Runs with HSE06 in VASP are used to find the volume per atom at which AlN (rock salt) has a pressure of 19.9 GPa, to within 2.0 GPa. Calculations are available only at the following settings: 7.692, 7.937, 8.085, 8.183, 8.421 and 8.59 Å³.

The first setting tried is 8.421 Å³, and the value there is -7.6 GPa. Because a smaller volume means a higher pressure, a value that is too low points the search towards 8.085 Å³, where the result is 3.6 GPa. A linear estimate based on the last two runs gives about 7.596 Å³. Taking the nearest available setting, 7.692 Å³, the result is 19.7 GPa. That is close enough to 19.9 GPa, and no further runs are made. In total three runs were needed.

All of the runs mentioned so far are collected below, in the sequence in which they were made.

| volume per atom (Å³) | pressure (GPa) |
|---|---|
| 8.421 | -7.6 |
| 8.085 | 3.6 |
| 7.692 | 19.7 |